Among 14 crystals of space group R3m that contain selenium, one with a minimum direct gap of 0.301 eV, within 0.050 eV, was sought. Each candidate was calculated in turn with LDA in Quantum ESPRESSO. The crystal structures had been relaxed with PBEsol before these calculations. Each candidate's mean atomic mass was known beforehand, as listed here.

```
candidate,mean atomic mass (u)
Ge2TeSe,88.0
Ge4PbTe2Se3,99.0
GePb4TeSe4,134.5
ZnCdTeSe,96.1
Zn2SeS,60.4
CdSnSe2,97.3
Rb2SeI3Cl3,81.9
ZnBe3Se4,51.0
CaZnTeSe,78.0
MgZn3SeS3,49.4
NaSbTeSe,87.8
Cd3PbSe4,107.5
MgZnTeSe,74.1
ZnCdSe2,83.9
```

The choice of the next candidate was guided by earlier results for crystals of space group R3m that contain selenium: in these, a higher mean atomic mass was mostly found together with a smaller minimum direct gap.

1. The search began with ZnCdTeSe, whose minimum direct gap came out as 0.497 eV.
2. Since the value was too high, Ge4PbTe2Se3 was calculated next, as its mean atomic mass of 99.0 u was higher. The result was 0.312 eV.

This crystal met the target of 0.301 eV and was therefore the one sought.